The share of As replaced by P at which GaAlAs2 (Cm) reaches the wanted band gap

We looked for the share of As replaced by P that brings the band gap of GaAlAs2 (Cm) to 1.247 eV, with a tolerance of 0.020 eV, using revPBE+D3(BJ) in VASP. All crystal structures come from an earlier relaxation with r2SCAN. Our choice was restricted to the settings we could actually run, which were 0, 33.3, 50, 83.3 and 100 %.

The first run, at 33.3 %, gives 1.529 eV. Since this is too high and we do not yet know which way the value changes, we also ran 50 %, which gives 1.548 eV. That step made things worse, so we turned around and ran 0 %, which gives 1.239 eV. So the answer is 0 %, where the value is 1.239 eV. Getting there took three runs. To hit 1.247 eV exactly, interpolation between the runs suggests a setting of about 0.9 %.